## Finding a target shear modulus among crystals of space group P4/mmm that contain tungsten

Which of 12 crystals of space group P4/mmm that contain tungsten has a shear modulus of 63.4 GPa, within 3.0 GPa? The shear modulus is calculated for one candidate at a time, with r2SCAN in the unnamed plane-wave code. For each candidate, the formation energy has already been calculated. These values are collected in the following table.

| candidate | formation energy (eV/atom) |
|---|---|
| Ta2PtW | −0.3040 |
| Nb3W | −0.0177 |
| AlIr2W | −0.6612 |
| TiTaW2 | 0.0128 |
| TaNbW2 | −0.0648 |
| PtWMo2 | −0.0475 |
| TiAl6W | −0.3216 |
| Al5CuWMo | −0.2370 |
| Nb5Cr4W | 0.1528 |
| Ta2CuW | 0.0382 |
| NbW3 | −0.0557 |
| CuIr2W | −0.1146 |

In earlier results for crystals of space group P4/mmm that contain tungsten, the formation energy and the shear modulus mostly move in opposite directions: a higher formation energy goes with a lower shear modulus. This is used to select the next candidate. We begin with Ta2PtW, which gives 87.8 GPa. Too high. We move to a higher formation energy and take CuIr2W, whose formation energy is −0.1146 eV/atom. The result is 134.0 GPa. For CuIr2W, the value moved away from the target, contrary to the rule of thumb. Evidently the formation energy does not decide the outcome alone, and the search goes on. Since the value lies above the target, Nb5Cr4W follows, with its higher formation energy of 0.1528 eV/atom. It yields 57.2 GPa. According to a straight line through the last two points, the target lies at a formation energy of about 0.1312 eV/atom. The remaining candidate closest to this is Ta2CuW (0.0382 eV/atom), giving 64.1 GPa. This crystal is therefore the one that was sought, and the search ends here.